To determine the biaxial strain in its plane that gives NbReTe2S2 (single layer) a mean nearest-neighbour distance of 2.516 Å (within 0.001 Å), I performed calculations with PBEsol in VASP. Calculations are available only at the following settings: 0, +1.2, +2.4 and +3.6 %.

At 0 %, the starting point, the result is 2.503 Å. The value so far is too low. Since stretching a crystal usually moves its atoms apart, I move to +2.4 %, which gives 2.516 Å. With this result inside the tolerance, no further runs are needed. The search took two runs.